Using UPET at the PET-OMat-S level, we searched for the pressure giving Al3NiRu (I4mm) a mean nearest-neighbour distance of 2.520 Å, within 0.002 Å. Only 0, 2.5, 5 and 7.5 GPa can be used as settings for the runs.

Starting at 0 GPa, we obtain 2.532 Å. So far the result is too high, and pressure usually brings the atoms closer together. That points to 5 GPa, which gives 2.510 Å. A straight line through the last two runs reaches the target at about 2.7 GPa. The nearest available setting is 2.5 GPa, which gives 2.520 Å. That falls within the tolerance, which ends the search after three runs.

Every run mentioned above appears in the table that follows, listed in order of calculation.

| pressure (GPa) | mean nearest-neighbour distance (Å) |
|---|---|
| 0 | 2.532 |
| 5 | 2.510 |
| 2.5 | 2.520 |